## Finding a crystal with a wanted minimum direct gap among crystals of four elements

We want to find, among 11 crystals of four elements, one with a minimum direct gap of 1.18 eV give or take 0.10 eV. Each candidate is calculated in turn using the unnamed code with PBEsol. For reference, the candidates and their formation energies from earlier calculations are:

\begin{tabular}{lr}
\hline
candidate & formation energy (eV/atom) \\
\hline
ScZnCuSe3 (Cm) & -0.8256 \\
LuYAl2O6 (P4/mmm) & -3.2320 \\
Mg2ZnSe2S (Cmc2\_1) & -1.0853 \\
NbAl2SbO8 (Cm) & -2.4625 \\
ZnSnAsP (I2\_12\_12\_1) & -0.1653 \\
Zr2Hf2TiO10 (R-3m) & -3.3529 \\
Sr2ZrTiO6 (P4mm) & -3.2724 \\
ZnAlAsS (R3m) & -0.6287 \\
Mg2Cd2Te3Se (C2) & -0.6668 \\
Sc2AlGaO6 (P-6m2) & -3.0556 \\
Mg2Cd2TeS3 (R3m) & -0.9174 \\
\hline
\end{tabular}

Earlier results for crystals of four elements show that those with a higher formation energy mostly have a smaller minimum direct gap. This guides which candidate to try next.

1. The first candidate is NbAl2SbO8, and its minimum direct gap comes out at 3.15 eV.
2. Too high, so we pick a candidate with a higher formation energy. ZnSnAsP has -0.1653 eV/atom and gives 0.31 eV.
3. A straight line through the last two results puts the target at a formation energy of about -0.8690 eV/atom. Of the candidates left, ScZnCuSe3 comes nearest with -0.8256 eV/atom, and it gives 1.15 eV.

Since the value is within the tolerance, this is the crystal the search was meant to find.